Among 9 crystals of space group Pm-3m, the task is to identify a crystal whose effective hole mass equals 1.21 mₑ within 0.08 mₑ. Each candidate in turn is calculated with LDA in SIESTA. For each candidate, the band gap is already known from earlier calculations. These values are listed below.

```
candidate	band gap (eV)
Ba3SrF8	6.409
Mg3SbH3	1.273
Mg3PH3	2.108
Na4H3I	2.762
CaMg3Se4	1.476
Na4H3Cl	3.151
Ba3SrCl8	5.290
Mg3AsH3	1.803
BaSr3F8	6.495
```

For crystals of space group Pm-3m, it is known from earlier results that the band gap and the effective hole mass mostly rise together: those with a larger band gap tend to have a larger effective hole mass. This served as a guide in choosing.

The first calculation is made for BaSr3F8 and gives 2.60 mₑ. With the result too high, Na4H3Cl is chosen next for its smaller band gap of 3.151 eV. It gives 1.20 mₑ. The result agrees with the target of 1.21 mₑ within the tolerance, and the search among the crystals ends here.